# GaIn3S6 (R3): reaching a set mean nearest-neighbour distance by adjusting biaxial strain in the (0001) plane

For GaIn3S6 (R3), I want to know at which biaxial strain in the (0001) plane the mean nearest-neighbour distance equals 2.491 Å to within 0.004 Å. I run VASP with revTPSS at a series of settings to find out. I can only run calculations at the following settings: -3, -1.5, 0, +1.5 and +3 %.

At 0 % I get 2.507 Å. The value so far was too high. Since stretching a crystal usually moves its atoms apart, I moved to -1.5 %, on the side this points to, and obtained 2.490 Å. This meets the target within the tolerance, so I concluded the search after two runs.